For Al3As2P (P3m1), the biaxial strain in the (0001) plane is sought at which the volume per atom amounts to 22.437 Å³, with a tolerance of 0.030 Å³. Calculations with PET-MAD-S 1.6 in UPET 0.3.1 serve to find it. The settings open to calculation are restricted to -0.5, 0, +0.5 and +1 %.

The starting point is 0 %, for which 22.098 Å³ is found.

Because the current result is too low and stretching a crystal usually gives it more volume, the search proceeds to +0.5 %. The value found there is 22.267 Å³.

A straight line drawn through the last two points meets the target at about +1.00 %. The next run is carried out at the nearest available setting, +1 %, with the result 22.436 Å³.

The deviation from the target of 22.437 Å³ is within the tolerance, so the search stops here, after three runs in all.